**Screening of crystals of three elements for a target density**

Calculations with LDA in VASP 6.6.1 are made, candidate by candidate, to find which of 10 crystals of three elements reaches a density of 6.0 g/cm³ within 0.1 g/cm³.

For every candidate, the mean atomic mass is available in advance, as listed here.

| candidate | structure | mean atomic mass (u) |
|---|---|---|
| Zn3TeS2 | P3m1 | 64.6 |
| GaInPt4 | P-6m2 | 160.8 |
| Si14SnPb | P-42m | 44.9 |
| Mg4PbSe5 | Imm2 | 69.9 |
| WMoO6 | P4/mmm | 47.0 |
| Ti2NiCu | P2_1/m | 54.5 |
| ZrSiO4 | Amm2 | 30.6 |
| ZnCd3Te4 | P-43m | 114.1 |
| TaNbO5 | Amm2 | 50.6 |
| Zn3TeC | Pmmm | 67.2 |

A trend is known from earlier results for crystals of three elements: a higher mean atomic mass mostly goes with a higher density. It is applied here to guide the choice.

A value of 5.0 g/cm³ is calculated for the first candidate, Zn3TeS2. As the last value lies below the target, Mg4PbSe5, with a higher mean atomic mass of 69.9 u, follows. It yields 4.2 g/cm³. The value obtained for Mg4PbSe5 moved in the wrong direction, so the mean atomic mass alone does not decide the outcome. Further candidates are calculated. With the result too low, ZnCd3Te4 is calculated next, as its mean atomic mass of 114.1 u is higher. The value obtained is 6.0 g/cm³. This result is close enough to 6.0 g/cm³, and the crystal is taken as the one sought. In total, three runs were made.